## Minimum optical phonon frequency among crystals that contain arsenic

Calculations with LDA in Quantum ESPRESSO are made, one candidate after another, to find which of 11 crystals that contain arsenic reaches a minimum optical phonon frequency of 140.18 cm⁻¹ within 3.00 cm⁻¹. The table below gives, for each candidate, the bulk modulus obtained in earlier calculations.

<table>
<tr><th>candidate</th><th>structure</th><th>bulk modulus (GPa)</th></tr>
<tr><td>AlIn2As3</td><td>P-3m1</td><td>80.98</td></tr>
<tr><td>AlAs</td><td>wurtzite</td><td>75.82</td></tr>
<tr><td>Al3AsP2</td><td>P3m1</td><td>84.92</td></tr>
<tr><td>Al2AsP</td><td>R-3m</td><td>101.13</td></tr>
<tr><td>NbAs</td><td>I4_1md</td><td>185.53</td></tr>
<tr><td>Al4Sb3As</td><td>P3m1</td><td>59.89</td></tr>
<tr><td>Ba2AsCl</td><td>R-3m</td><td>32.84</td></tr>
<tr><td>In2AsP</td><td>I-42d</td><td>65.51</td></tr>
<tr><td>Al4AsP3</td><td>P-43m</td><td>86.46</td></tr>
<tr><td>Al3As2P</td><td>I-4m2</td><td>80.27</td></tr>
<tr><td>Al3AsP2</td><td>I-4m2</td><td>85.07</td></tr>
</table>

The choice follows a trend seen in earlier results for crystals that contain arsenic, in which a higher bulk modulus mostly goes with a higher minimum optical phonon frequency. For Al3AsP2 (I-4m2), the first candidate, the calculation yields 103.29 cm⁻¹. The value lies below the target. The search therefore turns to Al2AsP, whose bulk modulus of 101.13 GPa is higher, and obtains 139.58 cm⁻¹. This crystal therefore meets the requirement, and the search ends.